We want the pressure at which CoNiSiGe (Pmmm) has a Fermi velocity of 4.65 ×10⁵ m/s, with a tolerance of 0.01 ×10⁵ m/s. Each run is a PBEsol calculation in GPAW 26.7.0. Runs can be done at 0, 3, 6, 9 and 12 GPa, and at no other setting.

At 6 GPa, the first run gives 4.69 ×10⁵ m/s.
The result is too high, and one point does not give a direction. A second run at 0 GPa gives 4.60 ×10⁵ m/s.
The linear estimate from the last two runs is about 3.3 GPa. At 3 GPa, the nearest available setting, the result is 4.65 ×10⁵ m/s.
This is within the tolerance, so the search ends.